## Identification of a crystal of prescribed electron affinity among films that contain tellurium

Among 13 films that contain tellurium, a crystal with an electron affinity of 3.95 eV (tolerance 0.05 eV) is sought. Candidates are calculated one after the other with PBEsol using PySCF. The table below lists the candidates together with their band gap, as obtained in earlier calculations.

| candidate | crystal structure | film | band gap (eV) |
|---|---|---|---|
| Eu2TeSe(110) | P4/mmm | 6.2 Å | 0.179 |
| Sn5Te4Se(11-20) | R-3m | 4.4 Å | 0.834 |
| InAuTe2(11-20) | P3m1 | 9.1 Å | 0.866 |
| Al2TeC(11-20) | R3m | 3.6 Å | 1.398 |
| RbIn3Au2Te6(101) | – | 8 Å, Au at the surface | 1.148 |
| Cd5Te4Se(11-20) | R3m | 9.1 Å | 1.438 |
| HgTe(11-20) | wurtzite | 6.9 Å | 1.431 |
| SnPbTeS(11-20) | R3m | 8.6 Å | 0.775 |
| BaTe(110) | rock salt | 4.9 Å | 2.285 |
| Ge2Sb2Te5(100) | P-1 | 10.2 Å | 0.146 |
| Cs2RbIn3Te6(101) | – | 8 Å, Cs at the surface | 1.263 |
| Ge2TeS(11-20) | R3m | 6.0 Å | 0.505 |
| RbInTe2(101) | – | 8 Å, Rb at the surface | 1.299 |

Among films that contain tellurium, those with a larger band gap have mostly been found to have a smaller electron affinity. The choice is guided accordingly.

Starting with Al2TeC(11-20), the result is 3.56 eV. The value falls short of the target. Next, RbIn3Au2Te6(101) is chosen for its smaller band gap (1.148 eV), and 3.98 eV is obtained. This is the crystal that was sought, and the search ends after two runs.